The question addressed here is what number of layers gives MoSeS (Cm) a minimum direct gap of 1.42 eV, to within 0.02 eV. Each step is a calculation with PBE+D3(BJ), carried out in GPAW. The available settings are limited to 1, 2, 3 and 5 layers.

At 1 layer, the starting point, the result is 1.58 eV. The first run used a setting at one end of the available range, and its value was too high. Only settings on one side therefore remain, and the next is 3 layers, which gives 1.32 eV. The target lies between the results at 1 layer and 3 layers, so 2 layers, between the two, is tried next. It gives 1.42 eV. That lies close enough to 1.42 eV, and the search stops after three runs.